A crystal with an electron affinity of 4.39 eV (tolerance 0.08 eV) is sought among 13 single layers. Each candidate is calculated in turn, using PBE in the unnamed code.

For reference, the band gap of each candidate, known from previous calculations, is tabulated here.

```
candidate,band gap (eV)
As2S3,1.02
MnZnCl4,1.89
HfSe2,0.64
GaTe,1.43
Sn2Se3S,0.77
MgSnP2S6,1.92
SnBi2Te4,0.74
MoS2,1.66
SiF4,6.79
GaIn3Te2SeS,1.27
ZnCl2,4.47
SiSe2,2.67
Zr3TiS8,0.73
```

In earlier results for single layers, the electron affinity is mostly smaller where the band gap is larger. This was taken as a guide for the search among single layers.

1. First run, HfSe2: electron affinity 4.93 eV.
2. The value exceeds the target. A larger band gap is chosen, that of MgSnP2S6 (1.92 eV), giving 3.89 eV.
3. Linear estimate: band gap about 1.30 eV. The closest remaining candidate is GaIn3Te2SeS, at 1.27 eV. Result: 4.39 eV.

With this result the search ends, since this crystal is the one being looked for.